**Searching crystals that contain bismuth for a target minimum direct gap**

Using VASP 6.6.1 at the mBJ level, we looked for a crystal among 9 crystals that contain bismuth whose minimum direct gap is 2.57 eV, within 0.10 eV, one calculation at a time. Relaxation of the structures had been done with r2SCAN ahead of these runs. The table lists the known mean atomic mass of every candidate.

| candidate | structure | mean atomic mass (u) |
|---|---|---|
| BiSbSeO2 | Cmmm | 88 |
| NaSn2BiO6 | P4mm | 57 |
| BiOF | P4/nmm | 81 |
| GaBiTeS2 | Imm2 | 94 |
| LaPb2BiO6 | R-3 | 86 |
| NaZr2BiO6 | P4mm | 51 |
| TaPb2BiO6 | Pmm2 | 90 |
| TlBiS2 | R-3m | 119 |
| Ti2Bi2O7 | Fd-3m | 57 |

Going by earlier results for crystals that contain bismuth, candidates with a higher mean atomic mass should mostly have a smaller minimum direct gap, so the choice is made on that basis.

The first candidate is NaZr2BiO6, with a minimum direct gap of 4.16 eV. Above the target, hence a higher mean atomic mass: LaPb2BiO6, with 86 u, gives 2.53 eV. This is the crystal sought, so the search ends here.